At which biaxial strain in the (001) plane does Ga4As3P (Amm2) attain a minimum direct gap of 1.31 eV, to within 0.01 eV? This was determined from r2SCAN+rVV10 calculations performed with the unnamed code. Calculations are available only at the following settings: -3, -1.5, 0, +1.5 and +3 %.

We began at 0 %, which yields 1.29 eV. As the result lies below the target and a single run does not indicate which way to proceed, we tried +1.5 %, which gives 1.06 eV. The previous change moved the value away from the target. A run on the opposite side, at -1.5 %, yields 1.34 eV. Between the neighbouring settings -1.5 % and 0 %, the computed values enclose the target of 1.31 eV, yet both lie outside the tolerance. The best available result is therefore that of 0 %, 1.29 eV. On linear interpolation, the target would be reached at approximately -0.6 %.